Isotopically pure lattice thermal conductivity at 300 K of AlGaB2N4 (R3m) and the pressure required for a given value

This entry determines, by calculations with PET-OMAD-S in UPET 0.3.1, the pressure that brings the isotopically pure lattice thermal conductivity at 300 K of AlGaB2N4 (R3m) to 54.1 W/(m K) within 1.0 W/(m K). The available runs are limited to the settings 0, 3, 6 and 9 GPa.

The first calculation, at 0 GPa, yields 37.6 W/(m K).

The search began at the end of the range. That first value was too low. So the remaining settings all lie on one side. Next comes 6 GPa, which gives 54.7 W/(m K). This falls within the tolerance of the target, so the search ends.